In this section I look for the biaxial strain in the (0001) plane that brings the net spin moment per atom of CrB2 (P6/mmm) to 0.132 μB, within 0.008 μB, with calculations done in SIESTA at the vdW-DF-cx level. The crystal structures used here had already been relaxed with PBEsol before these calculations were carried out. Only the settings -1.5, 0, +1.5 and +3 % were available for the runs.

Starting at 0 %, the calculation returns 0.224 μB.

Because the value is too high and the direction is not yet known, the next run was made at +3 %, and it gives 0.099 μB.

With the target between the results for 0 % and +3 %, the setting +1.5 %, which lies between these two, was tried next and gives 0.130 μB.

This is close enough to the target of 0.132 μB, so the search ended after three runs.

From interpolation between the runs, the setting that gives exactly 0.132 μB is about +1.47 %.